Step by step: setting the lattice parameter a of ZrHfCN (P4/mmm) with the pressure

We look for the pressure at which ZrHfCN (P4/mmm) has a lattice parameter a of 3.255 Å. A result within 0.001 Å of this counts as a match. All runs use PET-MAD-S 1.6 in UPET. We cannot choose any setting we like here. The only ones we can run are 0, 1.5, 3 and 4.5 GPa.

Our first calculation is at 0 GPa, and the result is 3.271 Å. Let us use what we know from physics. The current value is too high, and pressure usually shortens the lattice parameters. That points us toward 1.5 GPa, and the calculation gives 3.263 Å.

A straight line through the last two runs reaches the target at about 3.0 GPa. The nearest setting available is 3 GPa, and it gives 3.255 Å. That result lies within the tolerance, and we can stop here. The search took three runs.